### Matching a prescribed electron affinity within a set of films that contain magnesium

Which of 9 films that contain magnesium has an electron affinity of 2.2 eV, within 0.1 eV? I calculate the electron affinity candidate by candidate with PBE in Quantum ESPRESSO.

The table below lists the band gap of each candidate, taken from earlier calculations.

| candidate | crystal structure | film | band gap (eV) |
|---|---|---|---|
| SrMgTeSe(11-20) | R3m | 8.7 Å | 1.818 |
| MgSnPb4S6(110) | P2/m | 3.6 Å | 0.278 |
| MgO(10-10) | P6_3/mmc | 18.3 Å | 3.101 |
| MgBeO2(11-20) | P3m1 | 9.1 Å | 3.500 |
| MgZnTe2(110) | Pmc2_1 | 3.9 Å | 2.453 |
| Mg6SiGe2(100) | Immm | 4.5 Å | 0.363 |
| MgCd4Te5(100) | Imm2 | 4.7 Å | 2.082 |
| CsMgCl3(11-20) | P6_3/mmc | 11.2 Å | 4.569 |
| MgZnO2(010) | C2/m | 7.6 Å | 0.806 |

Guide for the search: among films that contain magnesium, earlier results show that a larger band gap mostly comes with a smaller electron affinity.

1. I start with MgCd4Te5(100). Its electron affinity comes out as 3.4 eV.
2. The last value is too high. I continue with MgBeO2(11-20), whose band gap of 3.500 eV is larger, and get 1.9 eV.
3. Linear estimate from the last two results: the target at a band gap near 3.216 eV. The closest remaining candidate is MgO(10-10), with 3.101 eV, and it yields 2.2 eV.

With this crystal the target is met, and I end the search after three runs.